For CoCu2SnSe4 (Fmm2), the strain along [001] under uniaxial stress is sought that brings the uniaxial stress to -0.74 GPa, within 0.09 GPa, using MACE-MPA-0 calculations in MACE 0.3.16. The accessible settings are limited to -3, -1.5, +1.5 and +3 %.

At +3 %, the first run yields 0.97 GPa. The current value is too high, and more stretching needs more tensile stress. This points to -1.5 % as the next setting. It gives -0.41 GPa.

A straight line through the last two runs reaches the target at about -2.6 %. The nearest available setting, -3 %, gives -0.74 GPa. The result lies close enough to -0.74 GPa, within the tolerance, and the search is complete.